# Tuning the density of states near the Fermi level of Al4NiPt2Ru (Cmmm) through the biaxial strain in the (010) plane

To find the biaxial strain in the (010) plane at which Al4NiPt2Ru (Cmmm) attains a density of states near the Fermi level of 0.342 states/eV per atom, within 0.009 states/eV per atom, we performed a series of LDA calculations with VASP. The geometries underlying these results were relaxed with r2SCAN in a preceding step. Since runs are possible only at -2, -1, 0, +1 and +2 %, the answer is restricted to these values.

At −2 %, the initial run gives 0.282 states/eV per atom.

With the first run at the edge of the range giving too low a value, the search could continue in one direction only, and the run at 0 % then gave 0.342 states/eV per atom.

The result is thus within the tolerance, and the search concluded after two runs in total.